### Biaxial strain in the (001) plane needed for a given mean nearest-neighbour distance in HfO2 (P2_1/c)

We look for the biaxial strain in the (001) plane that brings the mean nearest-neighbour distance of HfO2 (P2_1/c) to 2.1203 Å, within 0.0040 Å, using MACE-MPA-0 calculations in MACE. Runs are possible only at the following settings: -2.4, -1.2, 0, +1.2 and +2.4 %.

First run: 0 %, giving 2.0806 Å. The result so far is too low. As stretching a crystal usually moves its atoms apart, the search moves to +1.2 %, which yields 2.0994 Å. By a straight line through the last two points, the target lies at about +2.5 %. +2.4 % is nearest and gives 2.1181 Å. This lies within the tolerance of the target, so no further run is needed. Total: three runs.